# Crystals that contain nitrogen: search for a crystal with the required minimum direct gap

Calculations with PBEsol in Quantum ESPRESSO were run one candidate at a time to find which of 13 crystals that contain nitrogen gives a minimum direct gap of 1.085 eV within 0.080 eV.

The mean atomic mass was known for each candidate in advance:

| candidate | structure | mean atomic mass (u) |
|---|---|---|
| MgAl4SnN6 | Cm | 27.92 |
| GaAlN2 | I-42d | 31.18 |
| Sc3NO3 | R-3m | 28.12 |
| MgSnN2 | I-42d | 42.76 |
| Al2AsN | Cm | 35.72 |
| ScAl2N3 | Immm | 23.49 |
| Al6GaInN8 | Pm | 28.66 |
| AlGa4In3N8 | Pm | 47.65 |
| Si2CN4 | P2_1/m | 17.74 |
| In2BrN | R3m | 80.89 |
| ZrSi2N4 | R3m | 29.06 |
| NaH2N | Fddd | 9.75 |
| AlN | P4_2/mnm | 20.49 |

Among crystals that contain nitrogen, earlier data showed mean atomic mass and minimum direct gap mostly moving in opposite directions: a higher mean atomic mass usually meant a smaller minimum direct gap. Candidates were picked accordingly. The search started with GaAlN2, which gave 2.828 eV. The value was above the target. In2BrN followed, with a higher mean atomic mass of 80.89 u, and yielded 0.530 eV. Too low. The next candidate, AlGa4In3N8, had a lower mean atomic mass (47.65 u) and gave 0.758 eV. Since the value fell short of the target, MgSnN2 was chosen for its lower mean atomic mass of 42.76 u. The result was 1.058 eV. This crystal satisfied the criterion, and the search was closed.